Which of the crystals of space group P3m1 has the wanted minimum direct gap

The task is to find, among 15 crystals of space group P3m1, one with a minimum direct gap of 1.30 eV, give or take 0.05 eV. Each candidate is calculated in turn with LDA in CP2K 2026.2.

The following table shows the formation energy of each candidate. These values come from earlier calculations.

\begin{tabular}{lr}
\hline
candidate & formation energy (eV/atom) \\
\hline
Al2GaAs3 & -0.443 \\
ScGeSb3Te7 & -0.345 \\
AlGa2As3 & -0.384 \\
Zn4TeSe3 & -0.592 \\
AlGaInP3 & -0.399 \\
Al2Ga2AsP3 & -0.483 \\
Zn3Se2S & -0.761 \\
AlGaBN3 & -1.078 \\
Zn6SeS5 & -0.893 \\
Ga8Te2Se3S3 & -0.537 \\
Mg4TeSe3 & -1.070 \\
AlBiS3 & -0.706 \\
MgZn3Te2Se2 & -0.592 \\
MgZnHgS3 & -0.852 \\
ScGe2SbTe5 & -0.412 \\
\hline
\end{tabular}

The choice of candidates draws on a trend seen in crystals of space group P3m1. There, a higher formation energy mostly goes with a smaller minimum direct gap. The first calculation is for Al2GaAs3. It yields 1.14 eV. That is too low, so the next candidate should have a lower formation energy. The choice is Ga8Te2Se3S3, whose formation energy is −0.537 eV/atom. It gives 0.47 eV. The guide misleads here. The result for Ga8Te2Se3S3 moved away from the target, showing that the formation energy is not everything. We keep going. Since the result is too low, Zn3Se2S is chosen next for its lower formation energy (−0.761 eV/atom). Its calculation yields 1.30 eV. That makes this crystal the answer. It took three runs to find it.